This search covers 13 crystals that contain carbon. The goal is a formation energy of 0.69 eV/atom, within 0.03 eV/atom. Candidates are calculated one at a time with rVV10 in the unnamed code. For each candidate, the volume per atom is already known from previous calculations. The table collects them.

| candidate | structure | volume per atom (Å³) |
|---|---|---|
| TaSi2C3 | P3m1 | 11.29 |
| H2C9S2N2Cl2 | P-1 | 13.39 |
| PbH9C3Cl | P2_1/m | 11.58 |
| H2C9S2I2N2 | P-1 | 15.73 |
| Se2C | Pa-3 | 28.94 |
| H27C17S | P-1 | 8.01 |
| SnGeSiC | P3m1 | 18.89 |
| NbSi3Ge2C2 | P3m1 | 15.65 |
| Zr2Si4C5 | R-3m | 12.17 |
| Si4Ge2SnC3 | P3m1 | 15.37 |
| H16C11O2 | P-1 | 7.93 |
| NaHgB2C2 | P-3m1 | 11.77 |
| Si4Ge4Sn3C3 | R3m | 19.22 |

The choice is guided by earlier results for crystals that contain carbon. In those, the volume per atom and the formation energy mostly increase together. A larger volume per atom therefore points to a higher formation energy.

We start with H2C9S2I2N2. The result is 0.08 eV/atom. Too low. We move to a larger volume per atom and choose Se2C (28.94 Å³). The result is 0.67 eV/atom. The value agrees with 0.69 eV/atom within the tolerance. So this crystal is the one we wanted.